The task is to determine the biaxial strain in the (001) plane at which the band gap of AlGaO3 (Cm) reaches 5.36 eV, within 0.02 eV. This is addressed by calculations with HSE06@PBE in GPAW 26.7.0. The crystal structures used here had previously been relaxed with PBEsol. Calculations are available only at the following settings: -4.5, -3, -1.5 and 0 %.

At −1.5 %, the initial run gives 5.20 eV.

Since the result falls short of the target and the direction is not yet known, a further run is made at −4.5 %, giving 5.37 eV.

This satisfies the tolerance, and the search is concluded.